This memo tracks a search: for Al2GaSb2As (Imm2), what pressure brings the change in volume per atom to -4.8 % within 0.3 %? Each run uses MACE-MPA-0 in MACE 0.3.16. Keep in mind that the calculations can only be done at 1.5, 3, 4.5 and 6 GPa.

We start at 6 GPa and get -8.4 %. Too low at the very first setting, which was already at the edge of the range. So the search can only continue on one side, and 3 GPa is the next stop. It returns -4.7 %. That result is within the tolerance, which wraps up the search after two runs.